Question: at which pressure does the mean nearest-neighbour distance of ZrTi2Pb3O9 (Cmmm) reach 2.080 Å, within 0.001 Å? Calculations with r2SCAN in the unnamed plane-wave code answer it. Calculations can be done at 0, 2.5, 5 and 7.5 GPa and at no other settings.

A first run at 0 GPa yields 2.090 Å. Pressure usually brings the atoms closer together. With the current value too high, the next setting is 5 GPa, which yields 2.080 Å. The target, 2.080 Å, is reached within tolerance, so the search ends here after two runs.